On the pressure required for a prescribed volume per atom of SiC (P3m1)

This study seeks the pressure that brings the volume per atom of SiC (P3m1) to 10.25 Å³, within 0.05 Å³, by means of PET-MAD-S 1.6 calculations with UPET. The set of settings at which runs were possible comprises 0, 5, 10 and 15 GPa and no others.

At 0 GPa, the first result is 10.35 Å³.

The current value is too high. As pressure lowers the volume per atom, the appropriate next setting is 5 GPa, for which the calculation returned 10.11 Å³.

Results for the neighbouring settings 0 GPa and 5 GPa lie on either side of the target of 10.25 Å³, and neither is within the tolerance. The best available setting is thus 0 GPa, which gives 10.35 Å³. Interpolating linearly between the two results yields an estimate of about 2.1 GPa.